Calculations with PBEsol, carried out in the unnamed plane-wave code, are used to find the biaxial strain in the (001) plane at which NbMo3As4 (Pm) has a density of 8.690 g/cm³, to within 0.009 g/cm³. At settings other than -1, -0.5, 0, +0.5 and +1 %, no runs could be done.

The first run, at +0.5 %, gives 8.645 g/cm³.

The current result is too low, and stretching a crystal usually lowers its density. This fixes the side on which the next setting is chosen. At 0 % the calculation gives 8.688 g/cm³.

This result is close enough to the target of 8.690 g/cm³, so the search stops here, after two runs in total.